The task is to find the biaxial strain in the (010) plane that brings the density of Si4Sn (Cm) to 3.331 g/cm³, within 0.004 g/cm³. Each run is a calculation with MACE-MPA-0 in MACE 0.3.16. The choice of setting is limited. A run can be made at -1, -0.5, 0, +0.5 and +1 % only.

The search starts at 0 %, which gives 3.312 g/cm³. So far the result is too low. It is known that stretching a crystal usually lowers its density. The search therefore moves to -0.5 %. The value there is 3.332 g/cm³. The target of 3.331 g/cm³ is thus met. The search required two runs.